# Finding the biaxial strain in the (0001) plane that gives Nb3Al2Mo3 (R32) a chosen volume per atom

We searched for the biaxial strain in the (0001) plane that gave Nb3Al2Mo3 (R32) a volume per atom of 16.69 Å³, within 0.03 Å³. The calculations used PBE in CP2K. The answer had to come from runs at -2, -1, 0, +1 and +2 %. Those were the only settings allowed.

We started at 0 %. The result was 16.52 Å³.

So far the result was too low. It is known that stretching a crystal usually gives it more volume. That pointed to +1 % as the next setting. The run gave 16.69 Å³.

That met the tolerance. The search was over after two runs.